Take 10 crystals of space group I4/m. We're looking for an elastic constant C33 of 132.70 GPa, to within 10.00 GPa. We compute one candidate at a time, with PET-OMat-S in UPET. First, the formation energy of each candidate. These come from earlier calculations.

```
candidate  formation energy (eV/atom)
LuSc4N5                       -1.9513
YSc4N5                        -1.8938
Ni4W                          -0.1135
Sc4InN5                       -1.5030
Sc4GaN5                       -1.5497
Li4GaH4                       -0.2391
Y4ScAs5                       -1.5042
Sc4AlN5                       -1.7548
Cu4Pd                         -0.0758
Tl2Te5                        -0.0535
```

For crystals of space group I4/m, a higher formation energy mostly goes with a lower elastic constant C33. That is what earlier results show. So it guides our choice.

For Sc4GaN5, the elastic constant C33 is 341.43 GPa. That's our starting point.

That's above the target. We go for a higher formation energy: Ni4W, with -0.1135 eV/atom. Result: 300.47 GPa.

Above target. Next is Tl2Te5, whose formation energy is higher, at -0.0535 eV/atom. We get 44.59 GPa.

The value is too low, so we move to a lower formation energy. We take Cu4Pd (-0.0758 eV/atom) and get 180.47 GPa.

Here is where the search stands after four runs. Going by the results and the rule that guided us, the crystal we want should have a formation energy between -0.0758 eV/atom and -0.0535 eV/atom. No candidate left to try sits in that window. The closest result was for Cu4Pd, with 180.47 GPa.